For SnC (zinc blende), we look for the thickness of a hydrogen-capped film with (110) faces that gives a band gap of 2.9 eV, accepting a deviation of 0.1 eV. The runs are done with GPAW 26.7.0 at the HSE06@PBE level. Structural relaxation was done beforehand, with PBE. For this question, only the settings 3.6, 5.4, 7.2 and 9 Å are open to us in the runs.

We start at 9 Å and obtain 2.5 eV.

The first run used a setting at one end of the available range, and its result came out too low. Only settings on one side are left to try, so the next run uses 5.4 Å. It gives 3.1 eV.

The runs at 5.4 Å and 9 Å lie on either side of the target. A run at 7.2 Å, between them, gives 2.9 eV.

This lies within the tolerance around the target of 2.9 eV, so the search ends after three runs.